# Shear strain between [010] and [100] as a means of adjusting the mean nearest-neighbour distance of Co2SiGe (P2_1)

We sought the shear strain between [010] and [100] at which the mean nearest-neighbour distance of Co2SiGe (P2_1) reaches 2.3269 Å, within 0.0006 Å, using PBE calculations in CP2K. Only the settings 0, +1.8, +3.6 and +5.4 % can be computed.

A first calculation at +3.6 % yielded 2.3326 Å.

The value was too high, but one run cannot show the direction. We therefore ran a second calculation at 0 % and obtained 2.3393 Å.

The last two runs define a straight line that meets the target at roughly +6.7 %. The nearest setting we could use was +5.4 %, and it gave 2.3268 Å.

This meets the tolerance. In total, the search required three runs.